Setting the biaxial strain in the (001) plane for a given mean nearest-neighbour distance of ZrTiSi2Ge2 (F222)

The question is at which biaxial strain in the (001) plane the mean nearest-neighbour distance of ZrTiSi2Ge2 (F222) reaches 2.6623 Å, within 0.0004 Å. It is answered by PBE calculations in GPAW. Runs can be performed at the following settings only: -1.5, -0.75, 0, +0.75 and +1.5 %.

First, −0.75 % is tried. This gives 2.6559 Å.

It is known that stretching a crystal usually moves its atoms apart. With the current value too low, the search was therefore moved to 0 %, which gave 2.6578 Å.

Linear estimation from the last two runs points to about +1.78 %, so +1.5 % is used as the nearest setting. This yields 2.6623 Å.

With this, the target of 2.6623 Å is met within the tolerance, and the search is ended.

The table below lists every run described above, in the order in which it was performed.

\begin{tabular}{lr}
\hline
strain (\%) & mean nearest-neighbour distance (Å) \\
\hline
-0.75 & 2.6559 \\
0 & 2.6578 \\
1.5 & 2.6623 \\
\hline
\end{tabular}